Using rigid-ion Morse in LAMMPS, we searched for the pressure giving a density of 4.784 g/cm³ for Mg3ZnO4 (Pm-3m), to within 0.020 g/cm³. The available runs covered 0, 5, 10, 15 and 20 GPa and no other settings.

The search began at 20 GPa, with a result of 4.890 g/cm³. Because pressure raises the density, and the value so far was too high, we moved to 15 GPa. It gave 4.796 g/cm³. This was within the tolerance, and the search ended after two runs.